The task is to determine at which biaxial strain in the (11-20) plane the minimum direct gap of NaAg2IBr2 (P3m1) comes to 1.138 eV within 0.007 eV. Each run is a PBEsol calculation in VASP 6.6.1. Only the settings 0, +1, +2 and +3 % are open to calculation, so the search proceeds over this list alone.

Our first run is made at 0 %, and it gives 1.241 eV. The first run sat at the very edge of the available settings, and its value came out too high. That leaves only one direction in which to move, so the next run uses +1 %. The result is 1.190 eV.

Drawing a straight line through the last two results, we expect the target near +2.0 %. We therefore run at +2 %, the closest setting available, and obtain 1.141 eV. The result is within the tolerance of the target, so we stop here, having made three runs.